Which of 8 crystals that contain palladium has an effective electron mass of 5.028 mₑ, within 0.200 mₑ? We calculated the effective electron mass with PBE in VASP, one candidate at a time. The candidates and their band gap, taken from earlier calculations, are given below.

```
candidate              band gap (eV)
RbK3Pd6Te8 (C2)                0.387
Cs4PdPtF12 (R-3m)              1.649
Ca4PdO6 (R-3c)                 1.785
CsRb3Pd2Bi2As2 (Amm2)          0.454
HfPdSn (half-Heusler)          0.384
Li2PdSe2 (Immm)                0.322
Rb4PdPtF12 (R-3m)              1.639
KNaPdH4 (I-4m2)                2.323
```

The choice of candidates followed a trend from earlier results for crystals that contain palladium. In these, the band gap and the effective electron mass mostly rise together.

We began with Cs4PdPtF12, which gives 6.748 mₑ. The result exceeds the target. Rb4PdPtF12, with its smaller band gap of 1.639 eV, gives 5.001 mₑ. Its value matches 5.028 mₑ within the tolerance, so this crystal is the one we looked for.